### The volume per atom of crystals of space group P4/mmm that contain hydrogen and the choice of a crystal

Among 15 crystals of space group P4/mmm that contain hydrogen, one with a volume per atom of 6.252 Å³, within 0.900 Å³, is sought. Candidates are calculated one at a time with PBEsol in Quantum ESPRESSO 7.5.

The candidates and their known mean atomic mass are these:

\begin{tabular}{lr}
\hline
candidate & mean atomic mass (u) \\
\hline
LiNiH2 & 16.9 \\
ZrTiH4 & 23.9 \\
CsK2TeH & 67.9 \\
MgAlHC & 16.1 \\
MgNiH2 & 21.3 \\
LiCdH2 & 30.3 \\
Cd2AgH3O & 50.2 \\
TiNbH4 & 24.1 \\
Na2HI & 43.5 \\
K2HCl & 28.7 \\
AlH2F & 12.0 \\
GaH2F & 22.7 \\
InH2F & 34.0 \\
K2HBr & 39.8 \\
CsKH2 & 43.5 \\
\hline
\end{tabular}

Since earlier results for crystals of space group P4/mmm that contain hydrogen mostly pair a higher mean atomic mass with a larger volume per atom, the search is steered accordingly. Starting with TiNbH4, the result is 7.331 Å³. Since the result is too high, GaH2F is taken next, with its lower mean atomic mass of 22.7 u. It gives 11.446 Å³. Contrary to the rule of thumb, GaH2F lies further from the target, which shows that the mean atomic mass does not decide alone. The search continues. Since the result lies above the target, the next candidate should have a lower mean atomic mass. The choice is LiNiH2 (16.9 u), giving 6.189 Å³. With this value inside the tolerance, the search is complete after three runs.